Searching crystals that contain antimony for a chosen mean nearest-neighbour distance

Among 11 crystals that contain antimony, we look for one with a mean nearest-neighbour distance of 2.71 Å, to within 0.02 Å. Each candidate is calculated in turn with PBE, using CP2K 2026.2.

The following table shows the mean atomic mass, which is known for every candidate.

| candidate | mean atomic mass (u) |
|---|---|
| GaAlSb2 (R3m) | 85.06 |
| GaIn5SbAs5 (P3m1) | 95.02 |
| TaNb3Sb2As2 (Cm) | 106.63 |
| AuSn2SbS5 (P3m1) | 79.61 |
| Al2GaSb3As4P2 (Cm) | 70.88 |
| GaIn2Sb2As (P3m1) | 102.97 |
| InBSbP (P3m1) | 69.59 |
| InBiSb2 (P-4m2) | 141.83 |
| TaSbO5 (P2/m) | 54.67 |
| AlGa3InSb4As (Cm) | 91.29 |
| In6Sb2P3N (P3m1) | 86.61 |

In earlier results for crystals that contain antimony, the mean atomic mass and the mean nearest-neighbour distance mostly rise together: a higher mean atomic mass tends to come with a larger mean nearest-neighbour distance. This informs which candidate we take.

Our first choice is AlGa3InSb4As. The result is 2.65 Å. The value falls short, so we go to GaIn5SbAs5, whose mean atomic mass of 95.02 u is higher. We obtain 2.66 Å. That is too low, so we turn to a crystal with a higher mean atomic mass: GaIn2Sb2As, whose mean atomic mass is 102.97 u. It gives 2.71 Å. At 2.71 Å, GaIn2Sb2As lies within the tolerance, so the search ends after three runs.